The maximum zone-centre phonon frequency without LO shift of crystals of three elements compared with a target value

Among 13 crystals of three elements, a crystal with a maximum zone-centre phonon frequency without LO shift of 597.5 cm⁻¹, within 20.0 cm⁻¹, is sought. Calculations with MACE-MPA-0 in MACE 0.3.16 are carried out for one candidate after another. The following table gives the known mean atomic mass of each candidate.

| candidate | structure | mean atomic mass (u) |
|---|---|---|
| HfSnS4 | Cm | 71 |
| YScSb | P4/nmm | 85 |
| CeRu4P12 | Im-3 | 54 |
| Ga4SbAs5 | Cm | 78 |
| Zn2CoTe3 | Imm2 | 95 |
| TiRu6Mo | P-6m2 | 94 |
| Pt4SbP7 | R3 | 93 |
| LiPdSn2 | Heusler | 88 |
| BeSO4 | F-43m | 18 |
| MgZnSe2 | R-3m | 62 |
| CeZnCu | Imm2 | 90 |
| Cs4TlCl5 | I4 | 91 |
| GaFe3C | Pm-3m | 50 |

In the earlier results for crystals of three elements, the maximum zone-centre phonon frequency without LO shift was mostly lower for crystals whose mean atomic mass is higher. This trend guided the order in which candidates were examined.

The first candidate is YScSb, and its maximum zone-centre phonon frequency without LO shift comes out as 218.0 cm⁻¹.

A crystal with a lower mean atomic mass is required, as the last value is too low. CeRu4P12, whose mean atomic mass is 54 u, yields 411.5 cm⁻¹.

A straight line through the last two results puts the target at a mean atomic mass of about 24 u. Of the remaining candidates, BeSO4 comes closest (18 u), and it gives 1145.8 cm⁻¹.

The straight line through the two latest results indicates a mean atomic mass of about 45 u. Among those left, GaFe3C, at 50 u, is nearest. It yields 590.0 cm⁻¹.

The target of 597.5 cm⁻¹ is matched within the tolerance by this crystal, and the search was closed after four runs.